We looked for the biaxial strain in the (001) plane at which the volume per atom of AlN (zinc blende) comes to 10.482 Å³, give or take 0.010 Å³. All runs were done with PBEsol in VASP. Runs exist for -1.6, -0.8, 0, +0.8 and +1.6 % and for no other settings.

At +1.6 %, the first result is 10.624 Å³. So far the result is too high. We know that stretching a crystal usually gives it more volume, so the search moves to 0 %. That run gives 10.486 Å³. That is within the tolerance, so the search stops here.